At what pressure does the volume per atom of TiO2 (P4_2/mnm) come to 10.63 Å³, within 0.03 Å³? Calculations with PBE in VASP answer this. The computed data cover only the settings 0, 2.5, 5 and 7.5 GPa.

At 0 GPa the result is 10.68 Å³.

The result is too high, and because pressure lowers the volume per atom, the correction points toward 2.5 GPa. The run there gives 10.55 Å³. The target of 10.63 Å³ falls between the results of the neighbouring settings 0 GPa and 2.5 GPa, and the search ends without a setting that meets it. Linear interpolation suggests about 1.0 GPa. Of the two, 0 GPa is closer, with 10.68 Å³.